### Finding the biaxial strain in the (100) plane at which FeSe2 (Pnnm) attains a chosen strain normal to the plane

I sought the biaxial strain in the (100) plane at which the strain normal to the plane of FeSe2 (Pnnm) reaches -1.5 % within 0.2 %, using WC calculations in Quantum ESPRESSO. Calculations can be carried out only at the following settings: -2.4, -1.2, +1.2 and +2.4 %.

The initial calculation at +1.2 % resulted in -0.7 %.

The value obtained so far was too high. Since a crystal that is stretched in a plane usually gets thinner across it, I chose +2.4 % as the next setting, which gave -1.5 %. This lies within the tolerance around the target of -1.5 %, so I ended the search after two runs.